To determine the biaxial strain in the (001) plane at which Ba2TiSnO6 (P4/mmm) attains a mean nearest-neighbour distance of 2.2100 Å, within 0.0010 Å, a series of PET-OMat-S calculations was carried out in UPET. Only the settings 0, +1.5, +3 and +4.5 % can be examined, as the runs are restricted to these values.

At 0 %, the initial run yields 2.1979 Å. Because stretching a crystal usually moves its atoms apart, a result that is too low points to the side of the range where +3 % lies, and the run at that setting gave 2.2171 Å. The straight line connecting the two latest results crosses the target at about +1.9 %, and the nearest available choice, +1.5 %, gives 2.2095 Å. This is close enough to the target of 2.2100 Å, and the search ended after three runs.